Finding the pressure that gives Ga3InBiAs3 (Amm2) a target lattice parameter b

Which pressure gives Ga3InBiAs3 (Amm2) a lattice parameter b of 8.3594 Å, within 0.0100 Å? We address this with SevenNet-0 calculations in SevenNet. Calculations are available only at 0, 1, 2, 3 and 4 GPa.

At 2 GPa, the first calculation yields 8.4396 Å. The result to date is too high. The next step follows from the fact that pressure usually shortens the lattice parameters. Setting 4 GPa gives 8.3528 Å. The target, 8.3594 Å, is thus met within the tolerance. In total the search took two runs.